## A target formation energy among crystals that contain vanadium

The task: find one of 12 crystals that contain vanadium whose formation energy is −1.6777 eV/atom, within 0.0500 eV/atom. We calculate candidates one by one with PBE+D3(BJ) in the unnamed code.

Earlier work gives us the volume per atom for all candidates. The table collects them.

```
candidate	structure	volume per atom (Å³)
VSnSeS3	P2_1/m	20.39
VBrO	Pmmn	17.70
VBiSe4	P-6m2	23.03
VWMo2TeO7	Cm	13.15
VWTe2S2	P3m1	20.19
HfVS4	P2/m	18.83
VAsCl	Amm2	17.59
VMo3S8	Pmm2	16.98
V2W2Se7S	P3m1	19.20
VPtSe4	P2/m	20.04
ZrVS4	P2/m	18.83
VSnS4	P2/m	19.51
```

The choice follows a trend from earlier results for crystals that contain vanadium: a larger volume per atom mostly comes with a higher formation energy.

The search begins with VPtSe4, at a formation energy of −0.4323 eV/atom. Above the target. Next comes VWMo2TeO7, with a smaller volume per atom of 13.15 Å³. It gives −1.6791 eV/atom. VWMo2TeO7 meets the target with −1.6791 eV/atom. The search takes two runs.